### Searching crystals of space group C2/m for a target minimum direct gap

The aim is to find, among 15 crystals of space group C2/m, one with a minimum direct gap of 2.6 eV (tolerance 0.1 eV). Candidates are calculated one by one using PBE in SIESTA 5.4.2.

The candidates and their formation energies, as obtained in earlier calculations, are as follows:

<table>
<tr><th>candidate</th><th>formation energy (eV/atom)</th></tr>
<tr><td>Mg2Cd3O5</td><td>-1.72</td></tr>
<tr><td>LiAg3Br4</td><td>-0.76</td></tr>
<tr><td>Hf2GeSnO8</td><td>-2.28</td></tr>
<tr><td>Mg2Zn3O5</td><td>-1.98</td></tr>
<tr><td>LaMg2TaO6</td><td>-2.86</td></tr>
<tr><td>Na3GaO3</td><td>-1.63</td></tr>
<tr><td>Ba2TaBiO6</td><td>-2.61</td></tr>
<tr><td>ScAlO3</td><td>-3.29</td></tr>
<tr><td>Y3InN4</td><td>-1.45</td></tr>
<tr><td>ScBiN2</td><td>-0.63</td></tr>
<tr><td>Ga2In2SiO8</td><td>-1.81</td></tr>
<tr><td>CsRbLu2Se4</td><td>-1.80</td></tr>
<tr><td>Pb6SeS5</td><td>-0.68</td></tr>
<tr><td>Y6ScInN8</td><td>-1.69</td></tr>
<tr><td>LiAg3I4</td><td>-0.62</td></tr>
</table>

Earlier results for crystals of space group C2/m show that those with a higher formation energy mostly have a smaller minimum direct gap, and this guided the choice of candidates.

1. First candidate: Y3InN4, 1.4 eV.
2. With the result too low, the next choice is Hf2GeSnO8, which has a lower formation energy (-2.28 eV/atom). The calculation gives 1.6 eV.
3. To bring the value up, a candidate with a lower formation energy is needed. ScAlO3, whose formation energy is -3.29 eV/atom, gives 4.3 eV.
4. Draw a straight line through the last two results. It reaches the target near a formation energy of -2.65 eV/atom. The closest remaining candidate is Ba2TaBiO6 (-2.61 eV/atom), and it gives 2.6 eV.

This crystal meets the target within the tolerance, and the search finished after four runs.